We look for the thickness of a film with (11-20) faces that brings the minimum direct gap of Be2CdHgS4 (P3m1) to 1.82 eV (tolerance 0.04 eV), calculating with PBEsol in VASP 6.6.1. Only the settings 3.7, 5.6, 7.5 and 9.3 Å are available for runs.

Starting at 9.3 Å, the result is 1.60 eV. Since the first run already sat at the end of the range and fell short of the target, only settings on one side are left. Next is 7.5 Å: 1.84 eV. This is within the tolerance, so the search ends.